## Adjusting biaxial strain in the (110) plane to reach a set volume per atom for TiO2 (I4_1/amd)

Aim: find the biaxial strain in the (110) plane at which TiO2 (I4_1/amd) has a volume per atom of 11.11 Å³, within 0.02 Å³. Calculations with Buckingham in LAMMPS. Only the following settings are open for runs: -3, -2, -1 and 0 %.

At 0 % the first run gives 11.34 Å³. So far the value is too high. The next run uses -1 %, chosen because stretching a crystal usually gives it more volume. It gives 11.22 Å³. From a linear estimate through the last two points, the target lies at about -1.9 %. The nearest setting available is -2 %, which gives 11.11 Å³. The target was 11.11 Å³, and this result is within tolerance. Done.